This search asks which of 17 crystals that contain vanadium reaches a formation energy of -1.624 eV/atom, with a tolerance of 0.090 eV/atom. The calculations use PBEsol in SIESTA and treat the candidates one by one.

For each candidate we also know the mean nearest-neighbour distance from previous calculations. These values are collected in the following table.

| candidate | structure | mean nearest-neighbour distance (Å) |
|---|---|---|
| VBS4 | I-4 | 1.9828 |
| Ta3VWC5 | Imm2 | 2.1701 |
| Ti3VS6 | R-3 | 2.3941 |
| V4AsPC2 | P-3m1 | 2.1591 |
| VW2Mo3C6 | P3m1 | 2.1669 |
| Li2VAgO4 | P-6m2 | 1.9165 |
| VSbC2 | P6_3mc | 2.0229 |
| TiTaV2Si4 | Pmm2 | 2.5517 |
| Sr2VMnO6 | P4/mmm | 2.0422 |
| NbVC2 | R-3m | 2.1407 |
| BiVO4 | I4_1/amd | 1.8360 |
| NbV3O10 | Pm | 1.7342 |
| NbVCN | P-6m2 | 2.0412 |
| VO2 | rutile | 1.9063 |
| Ta3VC4 | Pm-3m | 2.1914 |
| TiVC2 | R-3m | 2.0930 |
| VGaFe2 | Heusler | 2.4534 |

For crystals that contain vanadium, earlier results suggest that a larger mean nearest-neighbour distance usually goes together with a higher formation energy. This gives us a useful hint about which candidate to try next. A first calculation for V4AsPC2 gives -0.723 eV/atom. Since the result is too high, the next candidate should have a smaller mean nearest-neighbour distance. VBS4, at 1.9828 Å, gives -0.497 eV/atom. Contrary to the rule, VBS4 takes us further from the target. Clearly the mean nearest-neighbour distance alone does not decide the outcome, so we carry on. To bring the value down toward the target, we pick a crystal with a smaller mean nearest-neighbour distance, namely NbV3O10 with 1.7342 Å. It yields -2.510 eV/atom. A linear estimate from the last two results gives a mean nearest-neighbour distance of about 1.8436 Å. The closest remaining candidate is BiVO4, at 1.8360 Å. The result is -2.034 eV/atom. Estimate by straight line: mean nearest-neighbour distance ≈ 1.9237 Å. Next Li2VAgO4 (1.9165 Å): -1.601 eV/atom. So this is the crystal we were looking for, with a result close enough to -1.624 eV/atom. The search took five runs.